### Finding the biaxial strain in the (0001) plane that gave SiC (P6_3mc) a set volume per atom

The question was at which biaxial strain in the (0001) plane the volume per atom of SiC (P6_3mc) came to 9.998 Å³, within 0.040 Å³. This was answered by PBEsol calculations in GPAW 26.7.0. We could run the calculations at -2, -1, 0, +1 and +2 %, and at no other settings.

First run at 0 %: 10.390 Å³. Result too high. Because stretching a crystal usually gives it more volume, the search moved to −1 %, which returned 10.206 Å³.

From a straight line through the last two points, the target lay at about −2.1 %. At −2 %, the nearest available setting, the result was 10.025 Å³. The result lay within the tolerance, so the search stopped there.

All runs described above are listed below in the order they were made.

| strain (%) | volume per atom (Å³) |
|---|---|
| 0 | 10.390 |
| −1 | 10.206 |
| −2 | 10.025 |